Calculations with GLLB-SC in GPAW serve to determine the pressure at which Mg4CBr4 (I4/mmm) reaches a band gap of 2.832 eV, within 0.020 eV. All calculations start from structures relaxed with r2SCAN. The accessible settings are limited to 0, 1.5, 3 and 6 GPa, and no intermediate values can be run.

The first run, at 6 GPa, gives 3.077 eV.

With the first run at the end of the available range and its result too high, all remaining candidates lie on one side. 3 GPa is tried next and gives 2.936 eV.

Since the last step was too small, the next run goes further, to 0 GPa, and gives 2.732 eV.

The last two runs, joined by a straight line, put the target near 1.5 GPa. 1.5 GPa is the closest available setting and gives 2.838 eV.

That result lies within the tolerance, so the search stops here after four runs.